# Matching a desired Debye temperature within a set of crystals of space group Pmm2

We look for a crystal among 13 crystals of space group Pmm2 whose Debye temperature is 189 K, to within 10 K. Each candidate is calculated in turn with PET-OMAD-S, using UPET. For each candidate, the volume per atom is already known from previous calculations. The values are:

| candidate | volume per atom (Å³) |
|---|---|
| ZrNbSiGe | 17.178 |
| TaNb3Bi4 | 22.435 |
| Ti2TaMoSi4 | 14.660 |
| Al4GaInAs4P2 | 22.781 |
| ZrNb3Si4 | 16.241 |
| TaMoN2 | 10.264 |
| SrCaAsI | 43.183 |
| In3AgSbAsSe2 | 29.301 |
| Ta5WN6 | 10.543 |
| Ti3MoSi2Ge2 | 14.946 |
| MgHf2Nb | 20.195 |
| VWSi2 | 13.743 |
| AlGaSbP | 24.235 |

In earlier results for crystals of space group Pmm2, crystals with a larger volume per atom were mostly found to have a lower Debye temperature. This is taken into account when selecting the next candidate.

We start with Ta5WN6, which gives 541 K. This is too high, so a crystal with a larger volume per atom is next: SrCaAsI, whose volume per atom is 43.183 Å³. It gives 96 K. The result lies below the target. We therefore move to a smaller volume per atom and calculate AlGaSbP (24.235 Å³), which yields 322 K. The result lies above the target. We therefore move to a larger volume per atom and calculate In3AgSbAsSe2 (29.301 Å³), which yields 187 K. This is the crystal that was looked for, so the search ends here.